Which of the 11 crystals that contain scandium has a band gap of 0.96 eV? A result within 0.10 eV is accepted, and the band gap is obtained for each candidate separately from PBE calculations in CP2K 2026.2. For each candidate, the formation energy has been calculated previously. These values are collected in the table.

```
candidate   structure  formation energy (eV/atom)
Sc3Al        P6_3/mmc                       -0.28
Sc4AlN5          C2/m                       -1.79
LaScO3           Pnma                       -3.50
Sc3AlGe         Pm-3m                       -0.14
Sc3Al2N5         Immm                       -1.59
Sc2GeSe3S        Imm2                       -1.26
LuYSc2O6        I-42m                       -3.31
Sc2GaInS6          R3                       -1.15
NaScAg2AsP       P321                       -0.57
ScGa2InO6          R3                       -2.11
ScSbSe3          Immm                       -0.69
```

The selection is guided by earlier results for crystals that contain scandium, in which a higher formation energy mostly accompanies a smaller band gap.

A first calculation is made for Sc3Al, giving 0.00 eV.

This is too low, so a crystal with a lower formation energy is taken next: Sc2GaInS6, whose formation energy is -1.15 eV/atom. It gives 0.90 eV.

This crystal meets the target within the tolerance, and no further candidates are examined after two runs.